The aim was to find the strain along [100] under uniaxial stress at which the volume per atom of Ti2N (rutile) reached 12.427 Å³, within 0.010 Å³. This was determined by calculations with PBE in the unnamed plane-wave code. Only the settings -3, -1.5, 0, +1.5 and +3 % were open to calculation.

At 0 %, the starting point, the result was 12.402 Å³. The result up to this point was too low. Because stretching a crystal usually gives it more volume, the setting was changed to +3 %. This gave 12.505 Å³. Next came +1.5 %, between 0 % and +3 %, whose results lay on either side of the target. It gave 12.454 Å³. The results for the neighbouring settings 0 % and +1.5 % lay on either side of 12.427 Å³, and both were outside the tolerance. The closest was 12.402 Å³, obtained with 0 %. Interpolating linearly between the two results gave about +0.7 % for the target.